# Screening crystals that contain gold by density of states near the Fermi level

A density of states near the Fermi level of 0.23 states/eV per atom is wanted, within 0.01 states/eV per atom. The candidates are 9 crystals that contain gold. Each is calculated in turn, with PBE+D3(BJ) in GPAW 26.7.0. Before these calculations, the structures had been relaxed with PBE. Known values of mean atomic mass are given for all candidates in the following table.

```
candidate	structure	mean atomic mass (u)
CuAuSn	I4/mmm	126
Au5Sn	R32	184
Au5Bi	R32	199
LaAu3	P4/mmm	182
InCuAu	Cmcm	125
Au2Bi	cubic Laves	201
Ga2Au	antifluorite	112
Au5Sb	R32	184
InAu2	Amm2	170
```

Earlier results are available for crystals that contain gold. They show that those with a higher mean atomic mass mostly have a lower density of states near the Fermi level, and the candidates are chosen accordingly.

A first calculation is made for LaAu3. It gives 0.45 states/eV per atom. Too high a value is found. Next comes Au2Bi, whose mean atomic mass is higher, at 201 u. The result is 0.23 states/eV per atom. The target of 0.23 states/eV per atom is met by this crystal. The search stops here.